Which of the crystals that contain gallium has the shear modulus we are after?

In this example we search 8 crystals that contain gallium for one with a shear modulus of 24.0 GPa, within 3.0 GPa. Each candidate's shear modulus is calculated in turn with PET-MAD-S 1.6 in UPET.

Earlier calculations provide the following values of the mean nearest-neighbour distance for the candidates.

| candidate | mean nearest-neighbour distance (Å) |
|---|---|
| Al2GaInN4 (Pm) | 1.925 |
| Al3Ga2P4N (Imm2) | 2.205 |
| Ga4Sb2AsP (P-42m) | 2.484 |
| Al3GaIn4Sb4As4 (R3m) | 2.554 |
| Ga2PN (P-4m2) | 2.105 |
| GaB3P2N2 (Amm2) | 1.783 |
| GaInBiP (P3m1) | 2.601 |
| Sc2AlGaN4 (I4/mmm) | 2.066 |

We can use earlier results for crystals that contain gallium here: those with a larger mean nearest-neighbour distance mostly have a lower shear modulus, so this guides the choice. We start with Ga2PN, whose shear modulus comes out as 71.1 GPa. Too high. Following the rule of thumb, we move to a larger mean nearest-neighbour distance and try Ga4Sb2AsP (2.484 Å), which gives 36.4 GPa. We are above the target, so we go to Al3GaIn4Sb4As4, whose mean nearest-neighbour distance is larger at 2.554 Å. This gives 25.8 GPa. That is close enough to the target of 24.0 GPa, so the search ends with this crystal.